We look among 12 crystals that contain tin for one with a minimum direct gap of 2.75 eV, within 0.06 eV. The minimum direct gap is calculated with G0W0@PBE in VASP, one candidate after another. The geometries entering these calculations come from an earlier relaxation with PBE+D3(BJ).

The table below gives the mean atomic mass of each candidate, which is known beforehand.

\begin{tabular}{lrr}
\hline
candidate & structure & mean atomic mass (u) \\
\hline
SnS2 & Fd-3m & 60.9 \\
SnSe2 & Ibam & 92.2 \\
Sn3Se4S2 & R3 & 81.8 \\
MgSnO2 & I4mm & 43.8 \\
SnSeS & Cc & 76.6 \\
Sn2CO2 & I-4m2 & 56.3 \\
Sn2Se3S & P3m1 & 84.4 \\
HfSn2S6 & P-3m1 & 67.6 \\
MgSnO2 & P4mm & 43.8 \\
MgSn3O4 & Amm2 & 55.6 \\
SnSeS & P1 & 76.6 \\
SnSeS & P2\_1/m & 76.6 \\
\hline
\end{tabular}

To guide the choice, we rely on earlier results for crystals that contain tin: in these, a higher mean atomic mass is mostly found together with a smaller minimum direct gap.

For Sn2CO2, the first candidate, the calculation yields 0.69 eV. To raise the value, the next candidate is MgSnO2 (I4mm), with a lower mean atomic mass, namely 43.8 u. Its result is 3.21 eV. We are above the target, so a crystal with a higher mean atomic mass comes next. For MgSn3O4, with 55.6 u, the value is 2.76 eV. With this value inside the tolerance, the search is complete after three runs, and this crystal is the one sought.